Let's find, for Sc2TeSe (P3m1), the biaxial strain in the (0001) plane at which the volume per atom is 24.323 Å³, allowing 0.040 Å³ either way. The calculations are done with PBE+D3(BJ) in the unnamed plane-wave code. Before guessing, remember that the setting can only be -1.6, -0.8, 0, +0.8 and +1.6 %, because those are the runs we are able to do.

At 0 %, the first calculation comes out at 23.859 Å³. So far the result is too low. We know that stretching a crystal usually gives it more volume. That points us to +1.6 %, which comes out at 24.300 Å³. So we are within the tolerance of the target and can stop here.